Target mean nearest-neighbour distance among crystals that contain germanium

The search covers 14 crystals that contain germanium, with a target mean nearest-neighbour distance of 2.7573 Å and a tolerance of 0.0300 Å. The mean nearest-neighbour distance of one candidate at a time is calculated with PBEsol in GPAW. The table below gives the known mean atomic mass of each candidate.

| candidate | structure | mean atomic mass (u) |
|---|---|---|
| Ge5TeSe4 | C2/m | 81 |
| GeSnPb2 | P3m1 | 151 |
| GeSnTeSe | Pmm2 | 99 |
| MnNiRuGe | F-43m | 72 |
| BaGeO3 | P6_3/mmc | 52 |
| YCu2Ge2 | I4/mmm | 72 |
| CsRbGe2Br6 | Pm | 84 |
| KLiGe2 | Imm2 | 48 |
| LuPdGe | P6_3mc | 118 |
| Sc2SiGe | Amm2 | 48 |
| ZrSi3Ge4 | P3m1 | 58 |
| MgZnGe2O4 | Pm | 37 |
| ZrTiGe2O6 | Fm-3m | 38 |
| CdAg2GeSe4 | I-4 | 90 |

Among crystals that contain germanium, those with a higher mean atomic mass have mostly had a larger mean nearest-neighbour distance in earlier results, and the search uses this as a guide.

The search starts with MgZnGe2O4, which gives 1.9165 Å. With the result too low, the search turns to a higher mean atomic mass. GeSnPb2, with 151 u, gives 2.7525 Å. This lies inside the tolerance, which identifies this crystal as the one sought.